### Locating a wanted effective electron mass among crystals of four elements

Which of 8 crystals of four elements reaches an effective electron mass of 0.72 mₑ, within 0.02 mₑ? To answer this, the effective electron mass is calculated with AM05 in Quantum ESPRESSO, one candidate after another. The calculations start from crystal structures that had already been relaxed with LDA.

Previous calculations supply the minimum direct gap of all candidates considered here, which are listed in the following table.

```json
[
  {"candidate": "Cs2NaBiF6", "structure": "Fm-3m", "minimum direct gap (eV)": 5.32},
  {"candidate": "AlGa4As3P2", "structure": "R3m", "minimum direct gap (eV)": 1.02},
  {"candidate": "Cs2NaAlF6", "structure": "Fm-3m", "minimum direct gap (eV)": 7.65},
  {"candidate": "MgZn4SeS4", "structure": "R3m", "minimum direct gap (eV)": 1.76},
  {"candidate": "RbKH4N2", "structure": "Pm", "minimum direct gap (eV)": 2.43},
  {"candidate": "Li2TaSbO6", "structure": "R3", "minimum direct gap (eV)": 3.65},
  {"candidate": "KTlH4N2", "structure": "Pm", "minimum direct gap (eV)": 1.52},
  {"candidate": "KNaH4N2", "structure": "Pm", "minimum direct gap (eV)": 2.15}
]
```

For crystals of four elements, earlier results indicate that a larger minimum direct gap mostly comes with a larger effective electron mass. This relation is used to direct the search.

1. The search begins with MgZn4SeS4, whose effective electron mass comes out as 0.18 mₑ.
2. The result is too low, so a candidate with a larger minimum direct gap is needed, and Cs2NaBiF6, at 5.32 eV, gives 1.28 mₑ.
3. The last two results, joined by a straight line, point to a minimum direct gap of about 3.51 eV. The search therefore continues with Li2TaSbO6, whose minimum direct gap of 3.65 eV is the closest among those left, and obtains 0.72 mₑ.

With this result, the crystal in question is identified as the one that was sought, after three runs in total.